Among 9 crystals of space group C2/m, I looked for one with a net spin moment per atom of 1.030 μB (within 0.060 μB), calculating the candidates one after another with LDA in CP2K 2026.2. The geometries used here come from an earlier relaxation with PBEsol.

The table below lists the density of states near the Fermi level for each candidate, taken from earlier calculations.

| candidate | DOS within 0.2 eV of the Fermi level (states/eV per atom) |
|---|---|
| Fe4Ni | 0.88 |
| MnCrB8 | 0.19 |
| Fe2Co4Ni | 0.97 |
| V2FeO6 | 0.50 |
| FeCo4 | 0.96 |
| Mn2Fe3 | 1.13 |
| CoCu | 0.84 |
| Mn2ZnNi4Ge | 0.48 |
| Fe3Ni2 | 0.99 |

Since earlier results for crystals of space group C2/m show that a higher density of states near the Fermi level mostly comes with a larger net spin moment per atom, that relation is used to decide which candidate to try.

The first candidate is Fe4Ni, and its net spin moment per atom comes out at 2.194 μB. Being too high, this calls for a candidate with a density of states near the Fermi level that is lower. Mn2ZnNi4Ge, at 0.48 states/eV per atom, gives 1.016 μB. This is the one we were after, which ends the search after two runs.